### Controlling the maximum zone-centre phonon frequency without LO shift of Pb2SeS (P4/mmm) through the strain along [001] under uniaxial stress

Which strain along [001] under uniaxial stress brings the maximum zone-centre phonon frequency without LO shift of Pb2SeS (P4/mmm) to 96 cm⁻¹, within 2 cm⁻¹, was established by successive PBEsol calculations with VASP. Calculations are available only at 0, +1, +2 and +3 %, so the search is confined to these settings.

A first run at +3 % produces 89 cm⁻¹. With the first run placed at one end of the range of settings and its result too low, the remaining candidates all lay on one side, and the following run, at +2 %, gave 90 cm⁻¹. The previous step fell short of the target, so the setting was taken further, to +1 %, where the value is 92 cm⁻¹. A further step in the same direction, to 0 %, yields 102 cm⁻¹. The search ended without a suitable setting. The target of 96 cm⁻¹ lies between the results for the neighbouring settings 0 % and +1 %, but neither comes within the tolerance. The closer of the two is +1 %, with 92 cm⁻¹, and a straight line between the two results reaches the target at about +0.6 %.

The runs described above are listed in the following table in the order in which they were carried out.

```
strain (%)  max. phonon at Γ, no LO shift (cm⁻¹)
3                                             89
2                                             90
1                                             92
0                                            102
```